**HfSnSe2S2 (P3m1): finding the pressure that gives a chosen minimum optical phonon frequency**

For HfSnSe2S2 (P3m1), the minimum optical phonon frequency depends on the pressure. Runs with MACE-MPA-0+D3(BJ) in MACE are used to find where it equals 21 cm⁻¹, within 1 cm⁻¹. The settings open to calculation are 0, 1, 2 and 4 GPa.

At 0 GPa, the calculation yields 15 cm⁻¹.

The opening run sat at one end of the range of settings. Its value is too low. This leaves only the settings on one side. The search continues with 1 GPa, which yields 21 cm⁻¹. The tolerance is satisfied. The search therefore ends.